**Searching crystals that contain potassium for a target refractive index**

The search covers 14 crystals that contain potassium. The goal is a refractive index of 1.59, within 0.03. Each candidate is calculated in turn with PBEsol in VASP 6.6.1. The table below gives the band gap of each candidate, taken from earlier calculations.

| candidate | structure | band gap (eV) |
|---|---|---|
| Rb3KI4 | Pm-3m | 3.78 |
| KTlBr2 | P-3m1 | 3.06 |
| KTlI2 | P-3m1 | 2.79 |
| K8Te3Se | Pm-3m | 2.05 |
| CsKSiF6 | F-43m | 7.15 |
| K3LiI4 | Pm-3m | 3.41 |
| KLiNb2O6 | R3 | 2.68 |
| K4HF3 | Pm-3m | 4.08 |
| KClO3 | Pnma | 5.55 |
| KSbS2 | C2/c | 1.33 |
| K3BrCl2 | P-3m1 | 4.53 |
| KBaNbSnO6 | F-43m | 3.19 |
| K3As5O9 | P31m | 2.93 |
| Rb3KF4 | Pm-3m | 5.62 |

For crystals that contain potassium, earlier results link band gap and refractive index. A larger band gap usually comes with a lower refractive index. The next candidate is chosen on this basis. The first calculation, for CsKSiF6, gives 1.40. Since this falls short of the target, the search moves to a smaller band gap. Rb3KF4 has 5.62 eV and gives 1.45. The linear estimate from the last two results is a band gap of about 1.34 eV. Among the remaining candidates, KSbS2 is nearest, with 1.33 eV. The result is 2.43. By a straight line through the last two results, the target lies near a band gap of 5.01 eV. K3BrCl2 comes closest among the rest (4.53 eV) and gives 1.57. Its value meets the target of 1.59. This is the crystal that was looked for.